We want to find the biaxial strain in the plane normal to [111] at which MgS (rock salt) has a shortest interatomic distance of 2.630 Å, give or take 0.002 Å. To get there, we run r2SCAN in the unnamed plane-wave code. The runs are limited to 0, +0.42, +0.83, +1.25, +1.67, +2.08 and +2.5 %, with nothing in between.

First try: 0 %, which gives 2.602 Å. The value so far is too low, and we know that stretching a crystal usually moves its atoms apart. That points us to +0.83 %, which gives 2.612 Å.

If you draw a straight line through the last two points, it reaches the target near +2.32 %. So we go to +2.5 %, the closest available, and get 2.635 Å. A straight line through the last two runs hits the target at about +2.14 %. The nearest setting we can use is +2.08 %, which gives 2.629 Å. That lands inside the tolerance around the target of 2.630 Å, so we stop.